The question is which of 15 crystals that contain yttrium has a minimum direct gap of 3.7 eV. A tolerance of 0.1 eV is allowed. Each candidate is calculated one at a time with r2SCAN in the unnamed plane-wave code.

Each candidate's formation energy was calculated before. The values are listed here.

| candidate | formation energy (eV/atom) |
|---|---|
| YAl3N4 (Pm-3m) | -1.086 |
| YAlGa2O6 (Cm) | -2.735 |
| Y2ScInN4 (R-3m) | -1.487 |
| Y2Sc3InN6 (C2/m) | -1.694 |
| Y2Si2O7 (C2/m) | -3.513 |
| LuYZr2O7 (Imma) | -3.750 |
| LuYO3 (R-3c) | -3.689 |
| YAl2BiO6 (R32) | -2.920 |
| YAlO3 (I4/mcm) | -3.603 |
| LaYGa2O6 (I-42m) | -2.929 |
| Y2C3N6 (C2/m) | -0.973 |
| YAl3N4 (Cmmm) | -1.306 |
| YSc2N3 (P-3m1) | -2.071 |
| LuYTa2O8 (C2) | -3.543 |
| Y2CdSiO6 (R-3) | -2.998 |

We limit the rule to crystals that contain yttrium. For these, earlier results show that a higher formation energy mostly means a smaller minimum direct gap. The next candidate is chosen accordingly. LaYGa2O6 is calculated first. Its minimum direct gap is 4.2 eV. The result lies above the target. So we move to a higher formation energy. YAlGa2O6, with -2.735 eV/atom, gives 3.7 eV. This crystal meets the target of 3.7 eV. The search stops here.